# Minimum direct gap of GaInAsP (Pmm2) as a function of strain along [001] under uniaxial stress

The question addressed here is which strain along [001] under uniaxial stress gives GaInAsP (Pmm2) a minimum direct gap of 0.31 eV, with a tolerance of 0.01 eV. The answer is obtained from vdW-DF-C09 calculations in SIESTA. The set of admissible settings is restricted to -3.6, -2.4, -1.2 and 0 %.

Starting at -2.4 %, the value obtained is 0.28 eV. This is too low. Since a single run does not show in which direction to move, a second run is made at -1.2 %, giving 0.24 eV.

On a linear estimate from the last two runs, the target lies near -3.3 %. The closest setting available is -3.6 %, and the result there is 0.31 eV. The deviation from 0.31 eV is within the tolerance. The search is therefore complete after three runs.